The strain along [010] under uniaxial stress at which the uniaxial stress of TaCoRhRu (Pmmm) reaches 8.0 GPa, within 0.8 GPa, was determined by calculations with PBEsol in VASP 6.6.1. The settings at which runs are possible are limited to -3, -1.5, +1.5 and +3 %.

First, a run at -1.5 % was made, giving -3.8 GPa. Because the result so far was too low and more stretching needs more tensile stress, +1.5 % was chosen next. It gave 3.8 GPa.

From a straight line through the last two runs, the target is expected at about +3.2 %. The closest available setting is +3 %, and it gave 7.5 GPa. The target of 8.0 GPa is met within the tolerance, so no further runs were needed.

The runs referred to above are summarised in the following table, in the order in which they were performed.

| strain (%) | uniaxial stress (GPa) |
|---|---|
| -1.5 | -3.8 |
| 1.5 | 3.8 |
| 3 | 7.5 |